A crystal with a prescribed substitution energy from among indium-doped crystals

Among 9 indium-doped crystals, I looked for one with a substitution energy of 0.8 eV within 0.1 eV, calculating the substitution energy with PBE+D3(BJ) in the unnamed plane-wave code for one candidate at a time.

The following table gives the previously calculated distance to the site's neighbours for each candidate.

| candidate | crystal structure | defect | mean distance to neighbours (Å) |
|---|---|---|---|
| PtSnTe4 | P2/m | In-doped, cell of 24 atoms | 2.9656 |
| WS2 | R3m | In-doped, cell of 48 atoms | 2.5746 |
| MgSnO2 | Pm | In-doped, cell of 24 atoms | 2.3371 |
| HfSnS4 | P-3m1 | In-doped, cell of 24 atoms | 2.6094 |
| NbW2MoSe8 | P3m1 | In-doped, cell of 48 atoms | 2.6722 |
| TiSe2 | CdI2 type | In-doped, cell of 27 atoms | 2.7049 |
| PbI2 | P6_3mc | In-doped, cell of 24 atoms | 3.1603 |
| MgZnCl4 | C2/m | In-doped, +1.6% biaxial strain in the (100) plane, cell of 36 atoms | 2.7270 |
| TaMoTeS3 | P3m1 | In-doped, cell of 24 atoms | 2.5999 |

Earlier results for indium-doped crystals show that those with a larger distance to the site's neighbours mostly have a lower substitution energy. I used this trend to guide the choice of candidates.

1. The first candidate was In-doped WS2, for which I obtained a substitution energy of 5.2 eV.
2. The result lies above the target, which calls for a larger distance to the site's neighbours. I took In-doped PbI2, at 3.1603 Å, and its calculation gave 0.8 eV.

This matches the target of 0.8 eV within the tolerance, so the search ended here after two runs.